### Adjusting pressure to bring LiZnP (half-Heusler) to a target band gap

Aim of these runs: find the pressure at which the band gap of LiZnP (half-Heusler) comes to 1.00 eV within 0.01 eV. Method: LDA, program: ABINIT 10.8.3. My calculations are restricted to 0, 3, 6, 9 and 12 GPa, so the answer has to come from those runs.

At 0 GPa the first run gives 1.09 eV. With the first run at an end of the range and its value too high, only settings on one side remain. I tried 6 GPa and got 0.97 eV. The target is bracketed by 0 GPa and 6 GPa. Next run at 3 GPa: 1.02 eV. No setting reaches 1.00 eV within the tolerance. The neighbouring settings 3 GPa and 6 GPa give results on either side of it, but neither is close enough. The closest is 3 GPa, at 1.02 eV. A straight line between the two results reaches 1.00 eV at about 4.2 GPa.